## Finding the biaxial strain in the (001) plane at which Fe13Co3 (P4/mmm) reaches a chosen volume per atom

For Fe13Co3 (P4/mmm), we look for the biaxial strain in the (001) plane that brings the volume per atom to 11.75 Å³, allowing a tolerance of 0.03 Å³. Each run is a calculation with PBE in Quantum ESPRESSO 7.5. The calculations are limited to a fixed set of settings, namely -3, -1.5, 0, +1.5 and +3 %, and no values in between are available.

A first run at 0 % yields 11.57 Å³.
The value so far is too low. Since stretching a crystal usually gives it more volume, the next setting should lie on the side this indicates, and so we take +3 %, which gives 11.92 Å³.
From a linear estimate based on the last two runs, the target should lie near +1.5 %. The run at +1.5 %, as close as the settings allow, gives 11.74 Å³.
With this the target of 11.75 Å³ is reached within the tolerance, and the search ends after three runs.